Aim: find which of 15 crystals of three elements reaches a minimum direct gap of 1.5 eV, give or take 0.2 eV. Method HSE06, program unnamed, one crystal at a time.

Table of formation energy for the candidates, taken from earlier calculations:

| candidate | structure | formation energy (eV/atom) |
|---|---|---|
| SrAg2S2 | I4_1/amd | −1.0267 |
| CuScO2 | R-3m | −2.5504 |
| MgBi2O6 | C2/m | −1.0104 |
| Ru4Si3Ge | R3 | −0.7506 |
| NbInO4 | P2/c | −2.3291 |
| GaAuS2 | I-42d | −0.4546 |
| ZnGeO3 | R-3 | −1.6414 |
| MgZn2P2 | P-3m1 | −0.4696 |
| CaCu2Se2 | P-3m1 | −1.0377 |
| SrPbO2 | P-3m1 | −1.6933 |
| Ca2PN3 | Cmce | −1.1746 |
| Al4GaN5 | R-3m | −1.0934 |
| Y2C3N6 | C2/m | −0.8466 |
| NbBiO4 | P2/c | −2.1188 |
| GaAgO2 | R-3m | −1.2827 |

For crystals of three elements, earlier results suggest that the minimum direct gap is mostly smaller where the formation energy is higher. I pick candidates on that basis.

1. Run 1 is ZnGeO3, giving 4.6 eV.
2. The result is too high. Next is GaAuS2, with a formation energy of −0.4546 eV/atom, which is higher. It gives 1.0 eV.
3. Taking the last two results as a straight line, the target lies at a formation energy near −0.6194 eV/atom, so I calculate Ru4Si3Ge (−0.7506 eV/atom) next: 0.8 eV.
4. Ru4Si3Ge does not follow the guide: its result is further off. So formation energy is not the only thing that matters, and I continue. Since the value is too low, I pick CaCu2Se2, whose formation energy is lower at −1.0377 eV/atom. Result: 1.8 eV.
5. A straight line through the last two results puts the target at a formation energy of about −0.9516 eV/atom. Of the candidates left, MgBi2O6 is nearest (−1.0104 eV/atom), and it gives 1.6 eV.

It matches 1.5 eV within the tolerance, so this is the crystal I wanted.